To find the pressure at which CdTe (zinc blende) attains a longitudinal speed of sound of 3.32 km/s, within 0.02 km/s, we performed a series of PBEsol calculations with Quantum ESPRESSO 7.5. Since runs are possible only at 0, 1.5, 3 and 6 GPa, the answer is restricted to these values.

We began at 0 GPa, where the calculation yields 3.21 km/s. The opening run used an extreme setting and fell short of the target. This left settings on only one side to test, so 1.5 GPa was tried next and yielded 3.32 km/s. The result is thus within the tolerance, and the search concluded after two runs in total.